### Biaxial strain in the (010) plane needed for a chosen density in H4C9N2O (C2/m)

I want the biaxial strain in the (010) plane at which the density of H4C9N2O (C2/m) reaches 1.653 g/cm³, within 0.006 g/cm³. I calculate it with r2SCAN+rVV10 in the unnamed code. Only -2, -1, 0, +1 and +2 % can be computed, so I stay with those.

I start at −1 %. It gives 1.742 g/cm³. The value so far is too high. Since stretching a crystal usually lowers its density, I moved to 0 %, which gave 1.712 g/cm³. Drawing a straight line through the last two results, I expect the target at about +2.0 %. At +2 %, the nearest setting, the result is 1.650 g/cm³. This result is within the tolerance, so no further runs are needed.